Using SIESTA 5.4.2 with vdW-DF-C09, we search for the strain along [001] under uniaxial stress at which RbF (rock salt) reaches a volume per atom of 22.12 Å³, within 0.02 Å³. Calculations are available only at the following settings: -1, 0, +1 and +2 %.

Our starting point is 0 %, which gives 21.80 Å³.

The value so far is too low. Since stretching a crystal usually gives it more volume, the next setting should lie on the side this indicates, so we try +1 %. It gives 21.96 Å³.

A linear estimate from the last two runs puts the target at about +2.0 %. The nearest setting we can use is +2 %, and it gives 22.11 Å³.

The result lies within the tolerance, so no further runs are needed.